The task is to find, among 13 crystals of space group P4/mmm that contain bismuth, one with a density of states near the Fermi level of 0.47 states/eV per atom ± 0.01 states/eV per atom. The candidates are calculated one after another with PBE in FLEUR MaX-R8.1. Structural relaxation preceded the calculations and was done with PBEsol.

The following table gives the known mean atomic mass of every candidate.

| candidate | mean atomic mass (u) |
|---|---|
| GaBiN2 | 76.7 |
| GaTlBi2 | 173.0 |
| InTlBi2 | 184.3 |
| AlBiN2 | 66.0 |
| InCo6BiN2 | 70.5 |
| AgBi | 158.4 |
| ZnPbBi2 | 172.6 |
| NaBi | 116.0 |
| BiSb | 165.4 |
| HgPbBi2 | 206.4 |
| Sr2TiBiO6 | 52.8 |
| Tl2BiSb | 184.9 |
| AuBi3 | 206.0 |

The choice is guided by a trend seen in earlier results for crystals of space group P4/mmm that contain bismuth: where the mean atomic mass is higher, the density of states near the Fermi level is mostly higher.

1. The first candidate is AlBiN2. Its density of states near the Fermi level comes out as 0.19 states/eV per atom.
2. This is too low, so a crystal with a higher mean atomic mass is taken next: AgBi, with 158.4 u. It gives 0.38 states/eV per atom.
3. A straight line through the last two results puts the target at a mean atomic mass of about 202.2 u. Of the remaining candidates, AuBi3 comes nearest (206.0 u) and gives 0.47 states/eV per atom.

Its result lies within the tolerance, so this is the crystal that was looked for.